This search looks for the biaxial strain in the (0001) plane that brings the mean nearest-neighbour distance of ZrTe2 (CdI2 type) to 2.864 Å, to within 0.001 Å, using LDA calculations in SIESTA 5.4.2. Calculations can be performed at -2, -1, 0, +1 and +2 % only.

The search starts at -2 %, where the result is 2.859 Å.

It is known that stretching a crystal usually moves its atoms apart. As the value so far is too low, 0 % is the appropriate next setting. It yields 2.869 Å.

A straight line through the last two runs reaches the target at about -1.0 %. The nearest available setting is -1 %, which gives 2.864 Å.

The target of 2.864 Å is met within the tolerance after three runs.

For reference, the runs described above appear below in the order of execution.

| strain (%) | mean nearest-neighbour distance (Å) |
|---|---|
| -2 | 2.859 |
| 0 | 2.869 |
| -1 | 2.864 |